**Finding the strain along [1-100] under uniaxial stress at which SiSn (wurtzite) reaches a given mean nearest-neighbour distance**

At which strain along [1-100] under uniaxial stress does the mean nearest-neighbour distance of SiSn (wurtzite) come to 2.640 Å, to within 0.001 Å? We answer this question with PBE calculations in CP2K. Runs may be carried out at -1, 0, +1 and +2 %, and at no other settings.

At +1 %, the initial run gives 2.635 Å. Because stretching a crystal usually moves its atoms apart, a result that is too low tells us on which side of the current setting to look. The next run uses +2 % and yields 2.640 Å. This lies within the tolerance of the target, and the search ends here after two runs.